We want to know at which strain along [0001] under uniaxial stress the volume per atom of LaAl2Ge2 (P-3m1) comes to 22.616 Å³, allowing 0.010 Å³ either way. r2SCAN calculations in the unnamed code will tell us. Keep in mind that runs exist for -2, -1, 0, +1 and +2 % only.

Starting at 0 %, we obtain 22.505 Å³. So far the value is too low. Since stretching a crystal usually gives it more volume, the next run uses +2 %, which gives 22.613 Å³. That meets the target of 22.616 Å³ within the tolerance, and the search ends.